# Identifying a crystal with a specified formation energy among crystals that contain sulfur

We sought the crystal among 10 crystals that contain sulfur whose formation energy is -0.8962 eV/atom, within 0.0500 eV/atom. The formation energy was calculated for one candidate at a time with GAM in VASP 6.6.1.

Earlier calculations provide the mean nearest-neighbour distance for every candidate. These values are given in the following table.

```
candidate          mean nearest-neighbour distance (Å)
RuS2 (rutile)                                    2.335
Be3CuS4 (P-43m)                                  2.159
SrCa2S3 (P-3m1)                                  2.913
Ca2Mg4TeS5 (C2/m)                                2.671
LiIn2AgS4 (I-4)                                  2.516
Sc2S3 (C2/m)                                     2.517
In2CuAgS4 (I-4)                                  2.467
Mg4Se3S (P-43m)                                  2.536
Mg6Se5S (C2/m)                                   2.704
Ga2SiS (I-42d)                                   2.434
```

For crystals that contain sulfur, earlier results indicate that the formation energy is mostly lower where the mean nearest-neighbour distance is larger. The choice of candidates follows this trend. The first calculation, for LiIn2AgS4, gave -0.5989 eV/atom. Since the value was above the target, we chose a crystal with a larger mean nearest-neighbour distance. The choice was Ca2Mg4TeS5, at 2.671 Å, which gave -1.0789 eV/atom. A straight line through the last two results puts the target at a mean nearest-neighbour distance of about 2.612 Å. Of the remaining candidates, Mg4Se3S comes nearest, at 2.536 Å, and it gave -0.8712 eV/atom. It is therefore the crystal that was looked for. The search required three runs.